Which of 11 crystals of space group P3m1 has an effective electron mass of 0.553 mₑ, within 0.010 mₑ? The effective electron mass is calculated for one candidate at a time. The calculations use r2SCAN+rVV10 in VASP 6.6.1. Each candidate's minimum direct gap comes from an earlier calculation. The table gathers these values.

| candidate | minimum direct gap (eV) |
|---|---|
| PtSn3SeS7 | 1.518 |
| W2MoS6 | 1.581 |
| ScGeBi3Te7 | 1.051 |
| WMoSe3S | 1.513 |
| WMoTe2S2 | 1.362 |
| GeBi3SbS7 | 0.809 |
| GeBi2Sb2S7 | 0.739 |
| ScGeBi3Se7 | 0.919 |
| ScGeBi3S7 | 1.159 |
| W3Te4Se2 | 0.427 |
| Hf4SeS7 | 1.398 |

For crystals of space group P3m1, earlier results link two properties. When the minimum direct gap is larger, the effective electron mass is mostly larger. The search follows this trend.

W3Te4Se2 is calculated first. The result is 0.426 mₑ. Too low. The next candidate needs a larger minimum direct gap. That is GeBi2Sb2S7, at 0.739 eV. Its result is 0.238 mₑ. Against the rule of thumb, GeBi2Sb2S7 moved the result away from the target. The minimum direct gap is not the only factor. The search continues. As the result falls short of the target, Hf4SeS7, with a larger minimum direct gap of 1.398 eV, is calculated next and gives 0.568 mₑ. Use a straight line through the two latest results. It suggests a minimum direct gap of about 1.368 eV. The nearest candidate left is WMoTe2S2, at 1.362 eV. It gives 0.552 mₑ. This crystal meets the target of 0.553 mₑ. The search is complete.